Using PET-OMAD-S in UPET, we go through 16 crystals of space group Pm-3m one at a time, looking for a mean nearest-neighbour distance of 2.799 Å within 0.040 Å. Each candidate's mean atomic mass is known in advance, and the table lists it.

```
candidate  mean atomic mass (u)
Ba4Se3S                   102.3
La4PN3                     78.6
CsRb3I4                   112.1
Sc3PbSe4                   82.2
Sc3SnB                     52.9
CsNa3I4                    88.7
K8TeSe3                    56.4
Sn4AsP3                    80.3
Na4HI3                     59.2
NaLi3Cl4                   23.2
HfTi3C4                    46.3
RbK3I4                     88.8
Ca4Se3S                    53.7
Li8Se3S                    27.0
CsK3I4                     94.7
Ba3SrF8                    54.3
```

Earlier results for crystals of space group Pm-3m show that those with a higher mean atomic mass mostly have a larger mean nearest-neighbour distance. We use this to guide the choice.

We begin with La4PN3, which gives 2.749 Å. Since the result is below the target, we pick Sn4AsP3, with a higher mean atomic mass of 80.3 u. Result: 2.782 Å. That is within the tolerance, so the search is over.